Minimum direct gap of Zn2Cd2SeS3 (P3m1) as a function of strain along [1-100] under uniaxial stress

For Zn2Cd2SeS3 (P3m1), we look for the strain along [1-100] under uniaxial stress that brings the minimum direct gap to 0.839 eV, to within 0.004 eV, using PBE+D3(BJ) calculations in SIESTA. The available settings are limited to 0, +1.2, +2.4 and +3.6 %.

The first run, at 0 %, gives 0.889 eV. Run one used an extreme setting, and its value was too high. That leaves settings on one side only, and +1.2 % comes next, giving 0.869 eV. That moved in the right direction, though not far enough. Going on to +2.4 % gives 0.837 eV. Close enough to 0.839 eV, so no further runs are needed.

Below is a summary of all runs, in the same order in which they were carried out.

| strain (%) | minimum direct gap (eV) |
|---|---|
| 0 | 0.889 |
| 1.2 | 0.869 |
| 2.4 | 0.837 |